For CaAgP (P-62m), a formation energy of -0.893 eV/atom is wanted, with a tolerance of 0.001 eV/atom. The share of P replaced by As is changed from run to run, and the formation energy is calculated each time with PET-MAD-S 1.6 in UPET 0.3.1. Runs are restricted to a fixed set of settings, namely 0, 33.3, 66.7 and 100 %.

The search is started at 33.3 %, where -0.888 eV/atom is obtained. The result is too high, but with only one run it is not known which way the setting should be changed. A second run is therefore made at 100 %, and -0.901 eV/atom is obtained. A linear estimate from the last two runs puts the target at about 59 %. Since the nearest setting that can be used is 66.7 %, the next run is made there. It gives -0.894 eV/atom. This is within the tolerance, so the search is complete.

All runs described above are listed in the table below, in the order in which they were made.

```
share replaced (%)	formation energy (eV/atom)
33.3	-0.888
100	-0.901
66.7	-0.894
```